**Screening crystals of space group R3m for a target maximum zone-centre phonon frequency without LO shift**

We are given 14 crystals of space group R3m and wish to find one whose maximum zone-centre phonon frequency without LO shift lies within 40.0 cm⁻¹ of 1234.2 cm⁻¹. The maximum zone-centre phonon frequency without LO shift is computed for a single candidate at a time, with PET-MAD-S 1.6 in UPET. For each candidate the bulk modulus has been calculated before, and the values are listed in the table.

```json
[
  {"candidate": "MgCd4Te5", "bulk modulus (GPa)": 37},
  {"candidate": "TaSi8SnC10", "bulk modulus (GPa)": 200},
  {"candidate": "HfMoSiN", "bulk modulus (GPa)": 189},
  {"candidate": "InBSbP", "bulk modulus (GPa)": 77},
  {"candidate": "TiSiC2", "bulk modulus (GPa)": 181},
  {"candidate": "AlB4N5", "bulk modulus (GPa)": 311},
  {"candidate": "Ga3In2N5", "bulk modulus (GPa)": 163},
  {"candidate": "Cd4Hg3Te6Se", "bulk modulus (GPa)": 39},
  {"candidate": "LiCuHBr", "bulk modulus (GPa)": 31},
  {"candidate": "Al5AsP4", "bulk modulus (GPa)": 77},
  {"candidate": "Si3Ge4Pb", "bulk modulus (GPa)": 65},
  {"candidate": "MgZnSe2", "bulk modulus (GPa)": 53},
  {"candidate": "Zr4SeS7", "bulk modulus (GPa)": 43},
  {"candidate": "Si3Ge2Sn5", "bulk modulus (GPa)": 53}
]
```

We are guided by earlier results for crystals of space group R3m: within this group, a higher bulk modulus mostly goes with a higher maximum zone-centre phonon frequency without LO shift. The first candidate is TaSi8SnC10, whose maximum zone-centre phonon frequency without LO shift comes out at 919.9 cm⁻¹. The target has not been reached, and so the next choice is AlB4N5, with a higher bulk modulus (311 GPa). This gives 1248.4 cm⁻¹. That matches the target of 1234.2 cm⁻¹, so this crystal is the one sought.